### Searching single layers for a wanted electron affinity

We look for an electron affinity of 2.446 eV, within 0.100 eV, among 14 single layers, calculating one candidate at a time with PBE+rVV10L in VASP 6.6.1. Before these calculations, the structures had been relaxed with a different method, PBE+D3(BJ). From earlier calculations we already know the band gap for each candidate:

| candidate | band gap (eV) |
|---|---|
| HfSeS | 0.71 |
| HfSe2 | 0.50 |
| Bi2TeSe2 | 1.16 |
| MgH2O2 | 3.22 |
| PtSnSe4 | 0.78 |
| Ti2SeS3 | 0.38 |
| Bi2Se3 | 0.92 |
| ZrS2 | 1.08 |
| As2Se3 | 0.76 |
| GaS | 2.53 |
| AsP | 0.60 |
| ZrSe2 | 0.36 |
| Sb2Se3 | 0.78 |
| SbBrO | 1.74 |

We can use a trend from earlier results: in single layers, a larger band gap usually comes with a smaller electron affinity.

The calculation for Bi2Se3, the first candidate, gives 5.032 eV.

This lies above the target. A crystal with a larger band gap comes next, namely MgH2O2 (3.22 eV), and the result is 1.275 eV.

Draw a straight line through the last two results: it reaches the target at a band gap of about 2.50 eV. Among those left, GaS with 2.53 eV is nearest. Its result is 3.780 eV.

The search ends here without a match. From the results so far and the search rule, the crystal we want should have a band gap between 2.53 eV and 3.22 eV, but none of the untried candidates falls in that range. The closest result was that of MgH2O2, at 1.275 eV.